## A beginner's guide to choosing among crystals that contain cadmium by Debye temperature

Our question: among 13 crystals that contain cadmium, which one has a Debye temperature of 231.89 K, to within 5.00 K? Each candidate is calculated separately with PET-OMat-S in UPET. Before we start, it helps to look at the mean nearest-neighbour distance of each candidate, which is known from earlier calculations.

| candidate | structure | mean nearest-neighbour distance (Å) |
|---|---|---|
| MgCdSeS | P3m1 | 2.526 |
| CdNi2Cu2Ge | P-6m2 | 2.478 |
| CdSb2 | Pna2_1 | 2.852 |
| CdHgSeS | Ima2 | 2.616 |
| Cd12Te2Se9S | Cm | 2.679 |
| MnCdCu4Sn2S8 | Amm2 | 2.357 |
| Be4CdSe5 | I-4m2 | 2.297 |
| Cd3CoSe3S | Amm2 | 2.521 |
| CrCdSe2 | R3m | 2.559 |
| CdS | zinc blende | 2.570 |
| ScCd2 | I4_1/amd | 3.081 |
| Cd5Se4S | R3m | 2.650 |
| CdSnTeS | P4/mmm | 2.886 |

When we look at earlier results for crystals that contain cadmium, a larger mean nearest-neighbour distance tends to go with a lower Debye temperature. That gives us a sensible way to choose.

Our first calculation is for ScCd2, with a result of 198.05 K. Since the value falls short, we look for a smaller mean nearest-neighbour distance. CdSnTeS has 2.886 Å, and its result is 217.47 K. From a linear estimate through the last two points, the target lay near a mean nearest-neighbour distance of 2.741 Å. The nearest candidate left was Cd12Te2Se9S, with 2.679 Å. Its result was 179.71 K. For Cd12Te2Se9S the value went the wrong way, which the rule of thumb did not predict. This shows the mean nearest-neighbour distance is only part of the story, and the search continues. We are below the target, so we go to CdNi2Cu2Ge, whose mean nearest-neighbour distance of 2.478 Å is smaller. This gives 235.11 K. We are now close enough to the target of 231.89 K, and this crystal is the one we wanted.